Calculations with PBEsol in CP2K are used to find the biaxial strain in the (001) plane at which the strain normal to the plane of AlCo (CsCl type) comes to -0.751 %, allowing a deviation of 0.200 %. It should be understood that results can be obtained solely at -2, -1, +1 and +2 %.

At -2 %, the starting point, the result is 2.164 %.

The value obtained so far is too high. Since a crystal that is stretched in a plane usually gets thinner across it, the next run is made at +1 %, which gives -0.786 %.

The deviation from the target is within the tolerance, and the search ends here.